Which biaxial strain in the (001) plane brings the volume per atom of GeSn2C (I2_12_12_1) to 21.263 Å³, within 0.020 Å³? PBEsol calculations in GPAW 26.7.0 give the answer. Runs are possible only at 0, +1.2, +2.4 and +3.6 %.

A first run at 0 % yields 20.948 Å³.

Stretching a crystal usually gives it more volume. With the current value too low, the next setting is +1.2 %, which yields 21.133 Å³.

A straight line through the last two runs reaches the target at about +2.0 %. The nearest available setting, +2.4 %, gives 21.277 Å³.

This meets the target of 21.263 Å³ within tolerance, and no further runs are needed.